**Tuning the mean nearest-neighbour distance of CsNb2TlO7 (P4/mmm) through the pressure**

The question was at which pressure the mean nearest-neighbour distance of CsNb2TlO7 (P4/mmm) reached 2.0918 Å, within 0.0020 Å. We answered it with PET-OMAD-S calculations in UPET. We could run the calculations at 0, 2, 4 and 8 GPa and at no other settings.

A first run at 8 GPa came out at 2.0732 Å.

The current value was too low. The next step followed from the fact that pressure usually brings the atoms closer together. We chose 4 GPa. It gave 2.0906 Å.

This was within the tolerance. The search stopped.